# Selecting from crystals of three elements by Debye temperature

Which of 12 crystals of three elements has a Debye temperature of 484.93 K? A deviation of up to 20.00 K is accepted. The Debye temperature is computed with PET-OMat-S in UPET, for one crystal after another. For each candidate, the volume per atom is already known from earlier calculations. The table shows these values.

```
candidate  structure  volume per atom (Å³)
AlB3P4          Amm2                 14.01
VMoB2           Amm2                  9.74
NiCu9Pt2        Cmmm                 12.42
Mg3ZnSe4        R-3m                 20.55
Ni4Pd3Si          Pm                 12.63
LiTiS2          R-3m                 16.06
Sc3AlN4         Pmmm                 10.85
Ti2NiW        P4/mmm                 14.87
Ti2ZnPd         P4mm                 15.68
MnCoNi          P3m1                 10.64
AgGaS2         P-4m2                 22.04
Ga6PN5          P3m1                 13.01
```

Among crystals of three elements, a larger volume per atom mostly goes with a lower Debye temperature. The search uses this to choose the next candidate.

The first candidate is Ni4Pd3Si. Its Debye temperature comes out as 296.59 K. Since the value is too low, the next crystal needs a smaller volume per atom. MnCoNi has a volume per atom of 10.64 Å³. Its calculated value is 504.73 K. This crystal is the one that was looked for. The search ends here.